Goal: find the biaxial strain in the (001) plane that brings the volume per atom of Mn2AsP (Pmc2_1) to 13.38 Å³, give or take 0.03 Å³. Method: PBE, code: VASP 6.6.1. Runs are possible only at -1.5, -0.75, 0, +0.75 and +1.5 %.

The first run, at -0.75 %, gives 12.98 Å³.

The value so far is too low. Since stretching a crystal usually gives it more volume, the next setting to try is 0 %, which gives 13.11 Å³.

A straight line through the last two runs reaches the target at about +1.56 %. The nearest setting we can use is +1.5 %, and it gives 13.39 Å³.

That is within the tolerance, so the search ends here.